Which of 10 films with (010) faces that contain oxygen has an electron affinity of 5.468 eV, within 0.100 eV? Candidates are calculated one at a time with HSE06@PBE in GPAW. The crystal structures had been relaxed beforehand with a different method, r2SCAN.

The band gap of each candidate is known from earlier calculations. The values are listed below.

\begin{tabular}{lrrr}
\hline
candidate & crystal structure & film & band gap (eV) \\
\hline
SnSiO4(010) & Cmmm & 12.9 Å & 3.4 \\
PbSO3(010) & P2\_1/m & 5.4 Å & 4.4 \\
Au2O3(010) & Fdd2 & 6.4 Å & 1.0 \\
LaTaO4(010) & P2/c & 5.7 Å & 6.4 \\
NaNO2(010) & Imm2 & 10.8 Å & 3.9 \\
Nb2O5(010) & Pmmn & 6.4 Å & 3.8 \\
GeSe2O6(010) & P2\_1/c & 7.0 Å & 5.0 \\
Li3Al2GaO6(010) & C2/m & 4.3 Å & 4.1 \\
AlAgO2(010) & Pna2\_1 & 6.9 Å & 2.4 \\
SiGeO4(010) & Pc & 7.1 Å & 5.0 \\
\hline
\end{tabular}

For films with (010) faces that contain oxygen, earlier results link the band gap to the electron affinity. Those with a larger band gap mostly have a smaller electron affinity. The search makes use of this trend.

Starting with PbSO3(010), the result is 2.494 eV. The value lies below the target. The next choice is Au2O3(010), with a smaller band gap of 1.0 eV. It gives 6.326 eV. A straight line through the last two results puts the target at a band gap of about 1.8 eV. Of the remaining candidates, AlAgO2(010) comes nearest, with 2.4 eV. It gives 4.726 eV. The search ended without a match after three runs. Based on the results so far and the search rule, the sought crystal should have a band gap between 1.0 eV and 2.4 eV. None of the untried candidates falls in this range. The closest result was that of AlAgO2(010), with 4.726 eV.